**Searching crystals that contain phosphorus for a target volume per atom**

To determine which of 9 crystals that contain phosphorus has a volume per atom of 16.060 Å³ (tolerance 0.400 Å³), successive revPBE+D3 calculations were performed in GPAW 26.7.0, one candidate at a time.

The mean atomic mass of every candidate is known in advance and is given in the following table.

```
candidate          mean atomic mass (u)
AlB3P4 (P-43m)                    22.91
BP (zinc blende)                  20.89
AlBP2 (P-4m2)                     24.93
GaAlP2 (Pmc2_1)                   39.66
AlP (zinc blende)                 28.98
InBAsP (R3m)                      57.88
GaInSbP (R3m)                     84.32
AlInAsP (R3m)                     61.92
Al3BP4 (P-43m)                    26.96
```

Earlier data for crystals that contain phosphorus suggest that the mean atomic mass and the volume per atom vary together: where the mean atomic mass is higher, the volume per atom is mostly larger as well. The choice of candidates followed this pattern.

We began with GaAlP2, for which the volume per atom was calculated to be 20.747 Å³. With the result above the target, the search moved to BP, whose mean atomic mass is lower at 20.89 u, and obtained 11.640 Å³. Joining the last two results by a straight line gives a mean atomic mass of approximately 30.00 u for the target. The candidate nearest to this, AlP (28.98 u), returned 20.531 Å³. Fitting a straight line to the last two results suggests a mean atomic mass of roughly 24.91 u. AlBP2, at 24.93 u, is the closest of the candidates left and gave 15.848 Å³. AlBP2, at 15.848 Å³, fulfils the criterion, and the search concluded after four runs.